Target: a mean nearest-neighbour distance of 2.476 Å for AlGaSbP (R3m), within 0.003 Å. To get there, the biaxial strain in the (10-10) plane is changed and each run is calculated in UPET with PET-OMat-S. Runs can be done only at -3, -1.5, 0, +1.5 and +3 %.

At 0 % the result is 2.464 Å.

Stretching a crystal usually moves its atoms apart. With the value too low, that points to +1.5 % as the next setting. Result: 2.477 Å.

Close enough to 2.476 Å. Stopped after two runs.